To find which of 12 crystals of space group Pm that contain sulfur reaches an effective hole mass of 0.24 mₑ within 0.02 mₑ, the candidates are calculated one after another with VASP at the r2SCAN level. Earlier calculations provide the minimum direct gap for every candidate, as summarised below.

```
candidate      minimum direct gap (eV)
Cd4TeSe2S                          0.7
Zn2Pb6Se5S3                        1.0
Sn6Pb2Te2Se5S                      1.1
Hg2Pb6Se5S3                        1.2
MgHg3S4                            0.6
Mg3Zn2Cd3S8                        2.4
Cd4TeSeS2                          0.7
Cd2Pb6Se5S3                        0.9
Zn2Hg2Se3S                         0.4
ZnCd3S4                            1.7
Mg3Cd3Te4S2                        1.3
Mg3Zn2CdS6                         2.7
```

Since earlier results for crystals of space group Pm that contain sulfur show that those with a larger minimum direct gap mostly have a larger effective hole mass, the minimum direct gap of each candidate offered a guide to where its effective hole mass would lie.

The first candidate is Cd4TeSeS2, whose effective hole mass comes out as 0.29 mₑ. As the result exceeds the target, the search turns to a crystal with a smaller minimum direct gap, namely MgHg3S4 (0.6 eV), and obtains 0.23 mₑ. MgHg3S4 meets the target with 0.23 mₑ, after two runs.